Finding the biaxial strain in the (001) plane for a target volume per atom in Mn4Al5Co (P4/mmm)

We look for the biaxial strain in the (001) plane that brings the volume per atom of Mn4Al5Co (P4/mmm) to 12.459 Å³ (tolerance 0.005 Å³), calculating with PBEsol in VASP. Runs are restricted to -0.5, 0, +0.5 and +1 %, and no other settings can be requested.

A first run at 0 % yields 12.431 Å³. So far the result is too low. It is known that stretching a crystal usually gives it more volume, so +0.5 % is the next setting to try. It gives 12.461 Å³. The run at +0.5 % gives 12.461 Å³, which meets the target of 12.459 Å³. In total this needed two runs. Exactly 12.459 Å³ would need about +0.467 %, interpolated from the runs.